The task was to find a crystal with a band gap of 1.51 eV, within 0.10 eV, among 11 crystals that contain indium. Calculations used PBE in CP2K 2026.2, one crystal after another.

Each candidate came with a known mean atomic mass, shown below.

| candidate | mean atomic mass (u) |
|---|---|
| In7Au4Sb (R3m) | 142.78 |
| In4Sb2AsP (P-42m) | 101.09 |
| Sc3InO6 (R3) | 34.57 |
| YSc2In2N5 (Imm2) | 47.85 |
| GaInSbP (Pmm2) | 84.32 |
| InCu3O2 (R-3m) | 56.24 |
| ScAl4InN6 (Cm) | 29.31 |
| Al2Ga3InN6 (Pm) | 38.50 |
| Lu2InSbO6 (R3) | 68.25 |
| MgHfIn2O6 (P-6m2) | 52.84 |
| InAuPd2 (Heusler) | 131.16 |

The choice followed earlier results for crystals that contain indium. In these, the band gap was mostly smaller where the mean atomic mass was higher.

A first calculation on In4Sb2AsP gave a band gap of 0.00 eV.

Below the target. A crystal with a lower mean atomic mass was needed. We took InCu3O2 (56.24 u), which gave 0.00 eV.

That was too low. So a crystal with a lower mean atomic mass came next: ScAl4InN6, with 29.31 u. It gave 2.81 eV.

The linear estimate gave a mean atomic mass of about 41.77 u. Al2Ga3InN6, at 38.50 u, was the nearest candidate left. Its result was 1.52 eV.

This was the one. It met the target of 1.51 eV, and the search ended after four runs.